Among 12 crystals that contain magnesium, the goal is a minimum direct gap of 3.580 eV, within 0.100 eV. Candidates are calculated individually with HSE06 using the unnamed plane-wave code. The atomic positions and cell shapes were taken from a prior PBE relaxation. Each candidate's mean atomic mass is known beforehand and shown below.

```
candidate           mean atomic mass (u)
Mg2SnO4 (spinel)                    33.0
MgGeO3 (R-3)                        29.0
Mg3SeS2 (P3m1)                      36.0
Mg4SiSn3N8 (P3m1)                   37.1
Mg4TeSe3 (R3m)                      57.7
Mg2ZnCdO4 (Amm2)                    36.3
Mg2ZnCd4S7 (R-3m)                   56.3
MgO (P6_3mc)                        20.2
Mg2ZrHfO6 (P4/mmm)                  41.4
Mg2PbSe2S (P-3m1)                   74.3
Mg2Zn2Si4P3N5 (P1)                  28.4
MgAlInO4 (R3m)                      32.9
```

Earlier results show that, for crystals that contain magnesium, those with a higher mean atomic mass mostly have a smaller minimum direct gap. The choice of candidates follows this. The first candidate is MgGeO3, with a minimum direct gap of 5.548 eV. Too high, so the next choice is Mg4TeSe3, whose mean atomic mass is higher at 57.7 u. The result is 2.371 eV. The linear estimate from the last two results is a mean atomic mass of roughly 46.8 u. Mg2ZrHfO6, with 41.4 u, is the closest of those left, and its result is 2.477 eV. Too low, so the next choice is MgAlInO4, whose mean atomic mass is lower at 32.9 u. The result is 4.257 eV. Drawing a straight line through the last two points, the target corresponds to a mean atomic mass near 36.1 u. The nearest remaining crystal is Mg3SeS2 (36.0 u), which gives 3.603 eV. So this is the one, and the search ends after five runs.